## A wanted electron affinity among films with (100) faces: search notes

Aim: find which of 9 films with (100) faces reaches an electron affinity of 4.145 eV, give or take 0.100 eV. Method LDA, program GPAW 26.7.0, one crystal at a time. The geometries come from an earlier relaxation with PBE.

Table of band gap for the candidates, taken from earlier calculations:

| candidate | crystal structure | film | band gap (eV) |
|---|---|---|---|
| CO2(100) | P4_12_12 | 8.2 Å | 4.88 |
| TiSnPb2O6(100) | I4/m | 11.4 Å | 1.94 |
| CdPbTe2(100) | Pmn2_1 | 9.1 Å | 0.77 |
| HfO2(100) | P4_2/nmc | 10.8 Å | 3.72 |
| GaIn2AsP2(100) | Imm2 | 8.3 Å | 1.19 |
| BaClF(100) | P4/nmm | 11.1 Å | 4.91 |
| TaIrSi2(100) | Pmn2_1 | 4.1 Å | 0.20 |
| Ga2O3(100) | C2/m | 18.2 Å | 1.88 |
| VAlO4(100) | I-4m2 | 3.7 Å | 2.72 |

Earlier results for films with (100) faces show that those with a larger band gap mostly have a smaller electron affinity. I use this to choose the next candidate. For TaIrSi2(100), the first candidate, the electron affinity is 4.839 eV. Above target, so I go to GaIn2AsP2(100), with a larger band gap of 1.19 eV, and get 4.121 eV. That is the one. I stop here.